Selecting by Debye temperature among crystals that contain scandium

In this section I look among 10 crystals that contain scandium for one whose Debye temperature is 422.6 K, to within 20.0 K. Each candidate was calculated in turn with PET-OMat-S, using UPET.

The table below gives the volume per atom for each candidate, as obtained in earlier calculations.

| candidate | structure | volume per atom (Å³) |
|---|---|---|
| ScAs | rock salt | 20.70 |
| ScMn3S4 | Pm-3m | 17.11 |
| Sc2AgAsSe2 | I-4m2 | 28.29 |
| ScHfSn | P4/nmm | 23.43 |
| Sc2AlN3 | Immm | 10.60 |
| Li2ScGaO4 | C2/m | 9.83 |
| NaScZn4P4 | P2/m | 18.14 |
| Y3Sc3InN7 | R3m | 13.09 |
| YSc2Al3N6 | Cm | 10.65 |
| Y2Sc5InN8 | Pm | 12.52 |

Among crystals that contain scandium, a larger volume per atom has mostly gone together with a lower Debye temperature in earlier results, and I let this guide my choice.

The first candidate is Li2ScGaO4, with a Debye temperature of 568.1 K. As the value is too high, I went on to Y3Sc3InN7, whose volume per atom of 13.09 Å³ is larger. The calculation gives 622.3 K. With Y3Sc3InN7 the value went the wrong way, against the expected tendency. Clearly the volume per atom does not settle the matter alone, and the search goes on. Since the value exceeds the target, the next candidate should have a larger volume per atom. I chose NaScZn4P4 (18.14 Å³) and obtained 407.8 K. This is the crystal I was looking for, so the search ends here, after three runs.